At which share of Al replaced by In does the volume per atom of AlN (wurtzite) reach 12.9 Å³, within 0.2 Å³? Calculations with PBEsol in VASP 6.6.1 answer this. The possible settings are 0, 25, 50, 75 and 100 %, and no others.

At 75 %, the starting value is 14.1 Å³.
Since the value is too high and one run leaves the direction open, we test 25 % and get 11.6 Å³.
From a straight line through the last two runs, the estimate is 51 %. The run at 50 %, nearest to it, gives 12.8 Å³.
The result is within tolerance, which ends the search after three runs.